## Tuning the minimum direct gap of InBO3 (R-3c) through the strain along [1-100] under uniaxial stress

To find the strain along [1-100] under uniaxial stress that gives InBO3 (R-3c) a minimum direct gap of 4.052 eV (within 0.008 eV), I ran VASP 6.6.1 with r2SCAN at several settings. We can only run it at -2, -1, 0, +1 and +2 %.

The first run, at 0 %, gave 4.023 eV. The value was too low. With one point I didn't know the direction, so I tried +2 %. That gave 3.903 eV. That went the wrong way. So I tried -1 %, on the other side. It gave 4.053 eV. This lies within the tolerance of the target. The search took three runs.